Calculations with HSE06+D3(BJ) in VASP are used to search 9 crystals that contain selenium for one whose minimum direct gap comes to 3.448 eV, allowing a deviation of 0.100 eV, with one candidate calculated at a time. The calculations start from crystal structures that had already been relaxed with r2SCAN+D3(BJ). For all candidates the mean atomic mass is known in advance, as the following table shows.

| candidate | structure | mean atomic mass (u) |
|---|---|---|
| ZrSeS | P2/m | 67 |
| Mg2In2Te2Se3 | P-3m1 | 86 |
| SeC2S2N2 | Pnma | 28 |
| HfTeSe | C2/m | 128 |
| HfTeSe | P2_1/m | 128 |
| HfSn3Se8 | P-3m1 | 97 |
| Se2C | Cmce | 57 |
| H8SeC9 | P2_1/c | 11 |
| InSe | R3m | 97 |

Among crystals that contain selenium, a higher mean atomic mass has mostly gone together with a smaller minimum direct gap in earlier results, which provides a guide for the search. For the first candidate, Se2C, the result is 2.866 eV. The result lies below the target, so the next candidate should have a lower mean atomic mass. This is SeC2S2N2, whose mean atomic mass is 28 u, and it yields 3.510 eV. With this result, the crystal in question is identified as the one that was sought, after two runs in total.